Screening crystals that contain sulfur for a target volume per atom

To find a crystal among 9 crystals that contain sulfur with a volume per atom of 25.0 Å³ (within 0.4 Å³), candidates were calculated one after another at the AM05 level using SIESTA. For every candidate, the mean atomic mass was available beforehand and is given below.

<table>
<tr><th>candidate</th><th>mean atomic mass (u)</th></tr>
<tr><td>Al2TeS (P4/mmm)</td><td>53.4</td></tr>
<tr><td>Cs2TaAgS4 (Fddd)</td><td>85.4</td></tr>
<tr><td>Mg2ZnS3 (P-3m1)</td><td>35.0</td></tr>
<tr><td>CdS (wurtzite)</td><td>72.2</td></tr>
<tr><td>Hg4SeS3 (P-43m)</td><td>122.2</td></tr>
<tr><td>GeS (rock salt)</td><td>52.3</td></tr>
<tr><td>Zn2CdHgS4 (Cm)</td><td>71.5</td></tr>
<tr><td>LiS (P-62m)</td><td>19.5</td></tr>
<tr><td>CdS (zinc blende)</td><td>72.2</td></tr>
</table>

For crystals that contain sulfur, earlier results indicate that the volume per atom is mostly larger where the mean atomic mass is higher. We use this to guide the choice. A first calculation for LiS gives 17.1 Å³. Being too low, this led us to a candidate with a higher mean atomic mass, namely Zn2CdHgS4 (71.5 u), for which the calculation gives 22.5 Å³. A linear estimate from the last two results places the target near a mean atomic mass of 95.6 u. The closest remaining candidate is Cs2TaAgS4, with 85.4 u. It gives 32.8 Å³. As the result is too high, CdS (wurtzite) was taken next because of its lower mean atomic mass, 72.2 u, and it gives 25.3 Å³. Since this lies within the tolerance, this crystal is the one that was looked for, and four runs were needed in all.